Selecting a crystal by its electron affinity from among films that contain selenium

Among 8 films that contain selenium, one is sought with an electron affinity of 4.08 eV, within 0.04 eV. Since each electron affinity must be calculated with HSE06@PBE in GPAW, the candidates are taken one by one. The calculations use structures that had previously been relaxed with r2SCAN. Earlier calculations give the band gap for each candidate, as shown below.

```
candidate          crystal structure   film  band gap (eV)
Zn2BeSeS2(11-20)                P3m1  7.5 Å            3.7
Cd3SeS2(100)                    Imm2  8.4 Å            2.4
MgCd5SeS5(10-10)                P31m  6.2 Å            3.1
Pb2TeSe(110)                    P4mm  9.5 Å            1.0
MgPbTeSe(11-20)                  R3m  4.3 Å            2.6
MgCdSeS(11-20)                  P3m1  8.3 Å            3.2
Cd2SeS(100)                   Pmn2_1  8.6 Å            2.3
GeSn2Te2Se(11-20)               P3m1  6.4 Å            0.9
```

The choice is guided by earlier results for films that contain selenium, which show that those with a larger band gap mostly have a smaller electron affinity. Starting with MgPbTeSe(11-20), the electron affinity is found to be 3.07 eV. The value is below the target, which points to a smaller band gap. Accordingly, GeSn2Te2Se(11-20) (band gap 0.9 eV) is calculated and gives 4.04 eV. The result falls within the tolerance, and the search among the crystals stops here after two runs.